Among 10 crystals that contain barium, is there one whose band gap comes to 1.3 eV, within 0.1 eV? The band gap of each candidate is worked out in turn, using PBE0 in PySCF. Before any of these values were calculated, the structures were relaxed using r2SCAN. The candidates and their known values of mean atomic mass are these:

| candidate | structure | mean atomic mass (u) |
|---|---|---|
| BaTiO3 | cubic perovskite | 46.6 |
| BaS | rock salt | 84.7 |
| BaCu2S2 | I4/mmm | 65.7 |
| BaAs | P-6m2 | 106.1 |
| BaAg2GeS4 | I-42m | 69.2 |
| Ba3AsN | Pm-3m | 100.2 |
| BaTiO3 | P4mm | 46.6 |
| BaAg2GeSe2S2 | Fmm2 | 81.0 |
| BaP | P-6m2 | 84.2 |
| BaSb | P-6m2 | 129.5 |

Previous results for crystals that contain barium suggest a useful rule: where the mean atomic mass is higher, the band gap is mostly smaller. The search makes use of this.

1. First up is BaS: its band gap comes out at 4.0 eV.
2. The last result is too high. Going to a higher mean atomic mass means BaSb, with 129.5 u, and its result is 1.3 eV.

This crystal is the one the search set out to find.